### Selection of a crystal by minimum direct gap from crystals that contain zinc

The target was a minimum direct gap of 3.57 eV, within 0.06 eV, among 17 crystals that contain zinc. Calculations used PBE+D4 in CP2K 2026.2, one candidate at a time.

Each candidate's formation energy, as obtained in earlier calculations, is given in the following table.

```
candidate,structure,formation energy (eV/atom)
MgZnSe2,R3m,-0.920
MgZn2CdO4,Amm2,-1.590
Zn3HgSe2S2,P3m1,-0.630
Mg5ZnO6,Cmmm,-2.448
Zn2CdSe2S,I-4m2,-0.713
ZnIn2Se4,I-4,-0.576
MgZnSe2,Cm,-0.920
ZnHgS2,P-4m2,-0.573
Zn2HgSe2S,I-4m2,-0.566
Zn3CdS4,Amm2,-0.828
Zn3CdHgTe5,Cm,-0.449
ZnSiN2,R3m,-0.634
MgZn3CdTe5,R3m,-0.463
Zn3CdO4,Amm2,-1.304
MgZn2O3,I-4m2,-1.853
MgZn2Se2S,I-4m2,-0.915
MgZnO2,R3m,-2.029
```

Earlier data on crystals that contain zinc linked a higher formation energy with a smaller minimum direct gap in most cases. This relation, limited to crystals that contain zinc, directed the search. For Zn3CdO4, the first candidate, the result was 0.37 eV. Too low. A lower formation energy was sought, and Mg5ZnO6, at -2.448 eV/atom, gave 3.56 eV. With this result inside the tolerance, the crystal was identified and no further candidates were examined. The search used two runs.